We look among 16 crystals of space group P-3m1 for one whose density is 5.983 g/cm³, to within 0.300 g/cm³. Each candidate is calculated separately with rSCAN in VASP.

For each candidate we already have the mean atomic mass:

| candidate | mean atomic mass (u) |
|---|---|
| Ba3Zr2TiO9 | 52 |
| K2PdC2 | 42 |
| Fe3Co2Pt | 80 |
| CuAu2Pd3Sn6 | 124 |
| Sc2InN3 | 41 |
| Mg3Sb2 | 63 |
| Zr2NbO6 | 41 |
| Ta2NbP3 | 91 |
| ScInCu2O4 | 44 |
| TiPdTe4 | 111 |
| TaV | 116 |
| Ta2NbC3 | 82 |
| Lu2MgC2 | 80 |
| YGa2N3 | 45 |
| TiTa | 114 |
| MgB2C2 | 14 |

For crystals of space group P-3m1, earlier results point one way: a higher mean atomic mass mostly comes with a higher density. The choice of candidate follows this.

The first crystal calculated is Lu2MgC2. Result: 8.790 g/cm³. Above target. Next is Ba3Zr2TiO9, with a lower mean atomic mass of 52 u. Result: 6.187 g/cm³. This crystal meets the condition, and the search ends here.